At which share of P replaced by As does the lattice parameter a of CaAgP (P-62m) come to 7.153 Å, within 0.009 Å? This is determined below with r2SCAN in VASP 6.6.1. The settings considered here are restricted to 0, 33.3, 66.7 and 100 %.

A first calculation at 0 % gives 7.034 Å.
The first calculation used the setting at one end of the range and gave a value below the target. The search was accordingly restricted to the remaining side, where 66.7 % yielded 7.148 Å.
The target of 7.153 Å is thus reached at 66.7 %, with 7.148 Å.